We are looking for a mean nearest-neighbour distance of 2.18 Å, within 0.02 Å, among 8 crystals that contain germanium. The mean nearest-neighbour distance is calculated for one crystal at a time, with HSE06+D3(BJ) in the unnamed plane-wave code.

For every candidate the mean atomic mass is already known. Here it is:

| candidate | structure | mean atomic mass (u) |
|---|---|---|
| Si3GeS8 | I-42m | 34.4 |
| Zn2SiGeSe6 | R3 | 70.5 |
| SiGeO4 | I4_1/a | 27.5 |
| GeO2 | CdI2 type | 34.9 |
| ZnGeSe3 | R-3 | 75.0 |
| GeS2 | P4_2/nmc | 45.6 |
| SiGe3S8 | I-42m | 41.9 |
| SiGeS4 | I4_1/a | 38.2 |

Earlier results for crystals that contain germanium show that those with a higher mean atomic mass mostly have a larger mean nearest-neighbour distance. We use this to guide the choice.

1. The first candidate is Zn2SiGeSe6. Its mean nearest-neighbour distance comes out as 2.39 Å.
2. Since the result exceeds the target, the next candidate has a lower mean atomic mass. This is SiGe3S8 (41.9 u), which gives 2.19 Å.

So this crystal is the one we were looking for.